Adjusting the biaxial strain in the (10-10) plane to reach a wanted minimum optical phonon frequency in AlB2 (P6/mmm)

The minimum optical phonon frequency of AlB2 (P6/mmm) depends on the biaxial strain in the (10-10) plane. We look for the biaxial strain in the (10-10) plane at which it equals 268.29 cm⁻¹, within 3.00 cm⁻¹. All runs use PBEsol in GPAW 26.7.0. The allowed settings are 0, +0.75, +1.5 and +2.25 %, and no others.

Step 1: run at +0.75 %. The value is 285.14 cm⁻¹. The result is above the target. To learn which way the value moves, we run at 0 %. This gives 302.04 cm⁻¹. From the last two points, a straight line predicts the target at roughly +1.50 %. We choose +1.5 %, which is closest. The result is 268.43 cm⁻¹. This is within the tolerance. The search ends here.